### Which of the crystals of three elements has the wanted effective electron mass?

Here the question is which of 8 crystals of three elements has an effective electron mass of 0.57 mₑ, within 0.06 mₑ. To answer it, I calculate the effective electron mass with PBEsol+U in SIESTA 5.4.2, one crystal at a time. The crystal structures used here had already been relaxed with r2SCAN.

The following table lists the minimum direct gap for every candidate, as known from earlier calculations.

```
candidate,structure,minimum direct gap (eV)
SiGeO4,F-43m,4.39
GeCO4,F-43m,3.36
HfTiSe4,P2_1/m,0.66
TiSiO4,P2,3.90
CoRh2O4,spinel,0.76
MgTiO3,R3c,4.00
HfTiS4,P2_1/m,0.86
GeSnO4,F-43m,1.83
```

Among crystals of three elements, a larger minimum direct gap mostly goes with a larger effective electron mass, as earlier results show. This tells me which candidate to try.

My first calculation is for GeSnO4, and it gives 0.28 mₑ.

The value falls short of the target, so I move to GeCO4, whose minimum direct gap of 3.36 eV is larger. The calculation gives 0.62 mₑ.

That matches the target of 0.57 mₑ, and I stop after two runs.